The target is an electron–phonon coupling constant of 0.351, within 0.020, among 13 crystals that contain titanium. We evaluate the candidates singly with PBEsol in the unnamed code.

Previous calculations supply the Drude plasma energy for each candidate, listed here.

```
candidate  structure  Drude plasma energy (eV)
Ti2AlN           R3m                       3.7
ZrTi2N3       I4/mmm                       6.6
HfTi3N2         Amm2                       3.8
TiNbSiGe        Cmm2                       4.7
Ti3Rh2Mo      P4/mmm                       3.8
TiNbRuMo       F-43m                       5.8
TiCuRuW         P4mm                       3.7
Ti2CN            R3m                       4.2
LiTi2         I4/mmm                       3.6
TiAl2Ru3       P-3m1                       4.5
TiCu          P4/nmm                       4.5
Hf2TiC3       I4/mmm                       3.2
Ti2AlMo       P4/mmm                       4.2
```

The search draws on earlier results for crystals that contain titanium, in which the electron–phonon coupling constant is mostly larger where the Drude plasma energy is higher.

The search starts with TiCuRuW and yields 0.220. Since the value lies below the target, we choose a higher Drude plasma energy and calculate Ti2AlMo (4.2 eV), which gives 0.456. The result exceeds the target. We therefore pick HfTi3N2, whose Drude plasma energy is lower at 3.8 eV, and obtain 0.352. This crystal meets 0.351, and the search concludes.